This search asks at which biaxial strain in the (100) plane Si5GeN8 (I-4) reaches a mean nearest-neighbour distance of 1.768 Å, within 0.001 Å. GPAW 26.7.0 with PBEsol supplies the values. Only the settings 0, +1.5, +3 and +4.5 % are available for a run, and the search stays within them.

We start at 0 % and obtain 1.755 Å.

At this point the value is too low. The next run uses +3 %, because stretching a crystal usually moves its atoms apart, and it gives 1.768 Å. This meets the target of 1.768 Å within the tolerance, after two runs in total.